**Search over strain along [0001] under uniaxial stress for a target mean nearest-neighbour distance in WSiC2 (R3m)**

This entry tracks a search over strain along [0001] under uniaxial stress for WSiC2 (R3m). The target is a mean nearest-neighbour distance of 1.9303 Å within 0.0005 Å, and each run uses PBEsol in VASP. We can run at 0, +0.75, +1.5 and +2.25 %, with nothing in between.

At 0 %, the first calculation returns 1.9271 Å. With the value too low and the fact that stretching a crystal usually moves its atoms apart, +1.5 % is the next setting to run. It yields 1.9338 Å. From the last two runs, a linear estimate gives roughly +0.72 %. The closest setting that can be run is +0.75 %, and it yields 1.9302 Å. Close enough to 1.9303 Å. Done after three runs.